# Finding the biaxial strain in the (0001) plane that gives Al2GaAs2P (P3m1) a chosen volume per atom

At what biaxial strain in the (0001) plane does the volume per atom of Al2GaAs2P (P3m1) reach 23.01 Å³, to within 0.05 Å³? We answer this with calculations using PET-OMat-S in UPET 0.3.1. The choice is restricted to -1, 0, +1 and +2 %, since these are the only settings at which a run can be made.

The first run, at 0 %, gives 22.65 Å³. So far the value is too low. Physics gives a clear hint here: stretching a crystal usually gives it more volume. Following that hint, we move to +2 % and obtain 23.36 Å³. A linear estimate from the last two runs puts the target near +1.0 %. The nearest setting we can use is +1 %, and it gives 23.00 Å³. This is within the tolerance, and the search ends here after three runs.

The table below lists all runs described above, in the order in which they were carried out.

```
strain (%)  volume per atom (Å³)
0                          22.65
2                          23.36
1                          23.00
```